## Searching crystals that contain aluminium for a crystal with a target minimum direct gap

The task was to identify, among 16 crystals that contain aluminium, a crystal with a minimum direct gap of 4.08 eV ± 0.20 eV. I calculated candidates one by one using r2SCAN in VASP 6.6.1.

From earlier calculations I already have the volume per atom for every candidate, as shown in the following table.

| candidate | structure | volume per atom (Å³) |
|---|---|---|
| ScAl2InO6 | R3 | 9.98 |
| Al4As3P | Cm | 22.25 |
| Sc2Al3InN6 | P-3m1 | 10.05 |
| AlInSe3 | R-3 | 23.08 |
| La2ScAlO6 | R-3 | 12.08 |
| AlF3 | ReO3 type | 11.59 |
| Al2GaB3P6 | P3m1 | 15.88 |
| Al2Ga2InAs5 | Cm | 23.83 |
| LiAlGe | half-Heusler | 17.65 |
| CaAlSbS | R3m | 30.61 |
| AlInSbAs | Pmm2 | 28.73 |
| Al3In2As4N | Cm | 22.03 |
| Al3Ga2In3N8 | Pm | 12.47 |
| TaNbAl2O8 | Pnc2 | 10.03 |
| Zn2Al3GaO8 | R-3m | 9.66 |
| Al6AsP5 | C222 | 20.86 |

Earlier results for crystals that contain aluminium show that those with a larger volume per atom mostly have a smaller minimum direct gap. I use this to guide the choice. My first calculation was for Al3In2As4N. It gave 0.29 eV. The result is below the target. Next came Sc2Al3InN6, with a smaller volume per atom of 10.05 Å³, which gave 2.41 eV. To bring the value up, I picked Zn2Al3GaO8, with a smaller volume per atom (9.66 Å³), and got 4.32 eV. The result is above the target. Next came TaNbAl2O8, with a larger volume per atom of 10.03 Å³, which gave 3.51 eV. Since the value falls short of the target, I took ScAl2InO6, whose volume per atom is smaller at 9.98 Å³. The result was 4.19 eV. This is the crystal the search was meant to find, and no further candidates need checking.